This search asks at which biaxial strain in the (0001) plane the volume per atom of Zn2SiSnO6 (R3) reaches 10.29 Å³, within 0.03 Å³. Rigid-ion Morse calculations in LAMMPS 22 Jul 2025 answer it. The data set contains runs at -1.2, 0, +1.2 and +2.4 % only.

The search begins at 0 %, which gives 10.13 Å³. So far the result is too low. Because stretching a crystal usually gives it more volume, the next run uses +1.2 % and obtains 10.31 Å³. This lies within the tolerance, so the search stops. Interpolating between runs puts exactly 10.29 Å³ at about +1.07 %.